Using CP2K and PBE, we search for the biaxial strain in the (11-20) plane at which MgCdSn2O6 (R3) reaches an in-plane stress of 2.604 GPa within 0.500 GPa. Calculations are available only at the following settings: -2.4, -1.2, +1.2 and +2.4 %.

To start, we try +2.4 %, which gives 4.596 GPa.

So far the result is too high. We know that more stretching needs more tensile stress. Following that, the next run uses +1.2 % and yields 2.429 GPa.

Since this result is within the tolerance of the target, no further run is needed.